For MgNiBi (half-Heusler), the density is to be brought to 8.03 g/cm³, within 0.03 g/cm³, by choice of pressure. Each run is a calculation with CHGNet 0.3.0 in the chgnet package. The calculations are restricted to the settings 0, 1, 2 and 3 GPa.

First run: 2 GPa, result 8.11 g/cm³.

The current result is too high. It is known that pressure raises the density. The search therefore moves to 1 GPa, which yields 7.98 g/cm³.

Between 1 GPa and 2 GPa there is no further setting, and the target 8.03 g/cm³ falls between their results. Neither is within the tolerance. The best available setting is 1 GPa, which gives 7.98 g/cm³. Interpolating linearly gives an estimate of about 1.4 GPa.